I wanted to find the biaxial strain in the (010) plane at which TiNbCo4 (Pmma) has a maximum atomic spin moment of 0.361 μB, give or take 0.020 μB, and used PBE in VASP to get there. I took the crystal structures from an earlier relaxation with PBEsol and did not relax them again. Runs are only possible at 0, +0.8, +1.6 and +2.4 %, so I'll stick to those.

First I tried 0 %. That gives 0.222 μB. A run at one limit of the range gave a value that is too low. The search can only move inward from there. Next comes +1.6 %, with a result of 0.426 μB. A linear estimate from the last two runs gives roughly +1.09 %, so the next run was at +0.8 %, the closest I can do, with 0.314 μB. I ended up bracketing 0.361 μB between +0.8 % and +1.6 %. These are adjacent settings and neither gets within the tolerance. Of the two, +0.8 % comes closest at 0.314 μB, and linear interpolation puts the target at about +1.14 %.